Matching a target longitudinal speed of sound within a set of crystals of space group C2/m

This section searches 11 crystals of space group C2/m for a longitudinal speed of sound of 3.93 km/s within 0.20 km/s. Each candidate is calculated in turn with MACE-MPA-0 in MACE 0.3.16. Earlier calculations give the volume per atom of each candidate, as the following table lists.

| candidate | volume per atom (Å³) |
|---|---|
| Sc5GaN6 | 11.222 |
| SrRuO3 | 13.239 |
| YSc4N5 | 12.229 |
| Co3Ir2Si10 | 14.011 |
| LaY5Nb2O14 | 13.778 |
| Mg4SiGeO8 | 10.354 |
| TlCu7O4 | 14.915 |
| CoRu | 12.346 |
| NbCo4Mo | 12.760 |
| Mg2CuHg3O6 | 13.799 |
| Al3CoNiPt | 12.842 |

Earlier results establish a rule that holds for crystals of space group C2/m: as the volume per atom rises, the longitudinal speed of sound mostly falls. This rule steers the search. Our first calculation, for SrRuO3, gives a longitudinal speed of sound of 4.80 km/s. This is too high, so we turn to a crystal with a larger volume per atom: Mg2CuHg3O6, with 13.799 Å³, which gives 4.00 km/s. With this value within the tolerance, the search has found its crystal after two runs.